**Setting the density of Hf4Tl3 (P6/mmm) through the share of Tl replaced by Sn**

At what share of Tl replaced by Sn does the density of Hf4Tl3 (P6/mmm) reach 14.506 g/cm³, to within 0.100 g/cm³? This is answered with a series of PBEsol calculations in GPAW. Only the settings 0, 33.3, 66.7 and 100 % are available for runs in this workflow.

The search begins with a run at 100 %. The result is 11.810 g/cm³. With the first run at the limit of the range giving too low a value, the remaining settings all lie on one side of it. Of these, 66.7 % is taken next. The result is 12.751 g/cm³.

Drawing a straight line through the two most recent points suggests about 5 %. The closest setting that can be used is 0 %, yielding 14.521 g/cm³. The result is close enough to 14.506 g/cm³, and the search stops here after three runs.

The table below lists every run described above, in the order in which it was carried out.

<table>
<tr><th>share replaced (%)</th><th>density (g/cm³)</th></tr>
<tr><td>100</td><td>11.810</td></tr>
<tr><td>66.7</td><td>12.751</td></tr>
<tr><td>0</td><td>14.521</td></tr>
</table>